## A target volume per atom among crystals that contain calcium

Here are 11 crystals that contain calcium. We want one whose volume per atom comes to 9.663 Å³, within 0.700 Å³. Candidates are calculated one after another with PBE in the unnamed plane-wave code. Each candidate comes with a known mean atomic mass:

```
candidate	mean atomic mass (u)
SrCaVO4 (I4mm)	35
CaBe3O4 (Amm2)	16
CaMg2HgTe4 (R3m)	100
Ca4SnPbO8 (P2/m)	44
SrCaO2 (R-3m)	40
SrCaSn2O6 (P4/mmm)	46
Na2CaIN (P4/mmm)	45
BaCaHf2O6 (I-42m)	63
CaIF (P6_3/mmc)	62
CaLiAs (P-62m)	41
Ba3CaZn2N4 (Amm2)	64
```

For crystals that contain calcium, the mean atomic mass and the volume per atom tend to rise together. Earlier results show that a higher mean atomic mass mostly means a larger volume per atom. The search follows that hint.

The first candidate is SrCaVO4. Its volume per atom comes out at 12.718 Å³.

That is too high, so the next candidate should have a lower mean atomic mass. The choice is CaBe3O4, whose mean atomic mass is 16 u. It gives 9.795 Å³.

This crystal is the one the search was looking for.